## A target minimum direct gap among crystals that contain phosphorus

Which of 9 crystals that contain phosphorus has a minimum direct gap of 3.124 eV, within 0.100 eV? We calculated the minimum direct gap for one candidate at a time with optB86b-vdW in VASP 6.6.1. All structures were relaxed with PBE before these calculations. Each candidate's mean atomic mass, already known, is given below.

```
candidate    structure  mean atomic mass (u)
Ga3As2P           P3m1                 65.00
Sr2SbPO6         Fm-3m                 42.40
PbSbPO6           P312                 50.66
Al4SbAs2P           Cm                 51.31
Ba2SbPO6         Fm-3m                 52.34
ZnGeP2           I-42d                 49.99
Pb2SbPO6         Fm-3m                 66.31
Ca2SbPO6         Fm-3m                 32.89
InP        zinc blende                 72.90
```

Going by earlier results for crystals that contain phosphorus, candidates with a higher mean atomic mass should mostly have a smaller minimum direct gap, so the choice is made on that basis.

1. First up is Ga3As2P: its minimum direct gap comes out at 0.453 eV.
2. The result is below the target, so we moved to Ca2SbPO6, whose mean atomic mass is lower at 32.89 u. It gives 3.194 eV.

Ca2SbPO6 meets the target with 3.194 eV, after two runs.